**Search among crystals of four elements for a given bulk modulus**

Candidates are drawn from 10 crystals of four elements, and for each in turn the bulk modulus is calculated with PET-OMat-S in UPET 0.3.1. The aim is a value of 62.66 GPa, within 5.00 GPa. The volume per atom of each candidate is known from earlier calculations and is listed below.

| candidate | volume per atom (Å³) |
|---|---|
| NiCuAuPt (Pmm2) | 14.08 |
| Zn4TeSe2S (Pm) | 24.17 |
| GaIn3Sb2As2 (R3m) | 31.46 |
| NiPd2IrSi4 (Pm) | 14.24 |
| Co2Ni4PdPt (P2/m) | 12.14 |
| TiNbSiGe (Pmmm) | 16.16 |
| ZrHfTaN3 (P2_1/m) | 11.50 |
| Ti2Mo2CN (Imm2) | 12.66 |
| MnFe2Ni5Pt4 (Pmm2) | 12.76 |
| AlGa2In2P5 (Imm2) | 22.97 |

For crystals of four elements, earlier calculations indicate that the bulk modulus is mostly lower where the volume per atom is larger. The selection of candidates follows this trend. The search begins with Co2Ni4PdPt, which gives 177.78 GPa. The value lies above the target, so AlGa2In2P5, whose volume per atom of 22.97 Å³ is larger, is calculated next, giving 69.71 GPa. From the last two results, a linear estimate suggests a volume per atom of about 23.68 Å³. The remaining candidate nearest to this is Zn4TeSe2S (24.17 Å³), giving 53.25 GPa. Outcome: no match found. The results gathered, taken together with the rule that steered the search, place the volume per atom of the wanted crystal between 22.97 Å³ and 24.17 Å³. No remaining candidate has a volume per atom in that interval. Closest result: AlGa2In2P5, with 69.71 GPa.